# Searching over the biaxial strain in the (001) plane to reach a target volume per atom for Fe4C (Pm-3m)

Our goal was a volume per atom of 10.76 Å³, within 0.02 Å³, for Fe4C (Pm-3m). The question was which biaxial strain in the (001) plane gave this, and we found out by calculation with PBE in the unnamed code. We could only run calculations at 0, +1, +2 and +3 %, so we limited the search to these settings.

We started at 0 % and got 10.63 Å³.

At this point the value was too low. We knew that stretching a crystal usually gives it more volume, so we chose +1 % as the next setting, on the side that this pointed to. It gave 10.75 Å³. Since this was close enough to the target of 10.76 Å³, no further runs were needed.